I went looking among 12 crystals of space group Imm2 for one with a minimum direct gap of 0.4 eV (tolerance 0.1 eV), running GPAW 26.7.0 with PBEsol on one candidate after another.

These are the candidates, each with its known mean atomic mass:

```
candidate     mean atomic mass (u)
ZnCd2S3                      64.40
Si2GeSn3N8                   42.64
Cd2HgSeS2                    94.75
Ti2SiSnO8                    30.88
YAlInN3                      45.45
ScAlInN3                     38.13
Mg3TeSeS                     51.92
Mg2Zn2SiGeO8                 29.15
Al5As4P                      46.56
Sc2GeTe2Se2                  82.24
Hf2SiSnO8                    52.65
Zr2SiSnO8                    38.10
```

Among crystals of space group Imm2, a higher mean atomic mass has mostly gone with a smaller minimum direct gap in earlier results. I let that steer which candidate to try.

The first candidate was Al5As4P. Its minimum direct gap is 1.3 eV. That was too high. I tried ZnCd2S3 next, with a mean atomic mass of 64.40 u, which is higher, and found 1.2 eV. Too high. Next I took Sc2GeTe2Se2, whose mean atomic mass is higher (82.24 u), and got 0.2 eV. I've now made three runs in total and found no crystal that fits. Given the rule I followed in choosing candidates, the results point to a mean atomic mass somewhere from 64.40 u to 82.24 u, yet no remaining candidate sits in that interval. Sc2GeTe2Se2 came nearest, with 0.2 eV.